Of 9 crystals that contain zirconium, which reaches a formation energy of -0.835 eV/atom, within 0.050 eV/atom? Calculations with MACE-MPA-0 in MACE answer this, one candidate at a time. The volume per atom of each candidate, known from earlier calculations, is listed below.

| candidate | structure | volume per atom (Å³) |
|---|---|---|
| Zr2TaC3 | P-3m1 | 12.4 |
| Zr4Ti3SnO16 | Pmm2 | 12.3 |
| Zr2Mo2CN | I-4m2 | 14.1 |
| ZrTaSi2 | R-3m | 17.9 |
| ZrTiN2 | R-3m | 10.9 |
| ZrSiGe2S8 | Immm | 20.7 |
| ZrNiSi2 | Pmc2_1 | 15.0 |
| ZrHfCN | P1 | 12.4 |
| ZrTiS4 | C2/m | 22.4 |

Among crystals that contain zirconium, those with a larger volume per atom have mostly had a higher formation energy in earlier results, and the search uses this.

The search starts with Zr2Mo2CN, which gives -0.465 eV/atom. This is too high, so the next candidate has a smaller volume per atom: Zr2TaC3, with 12.4 Å³. It gives -0.839 eV/atom. This meets the target within the tolerance, so the search ends here with this crystal.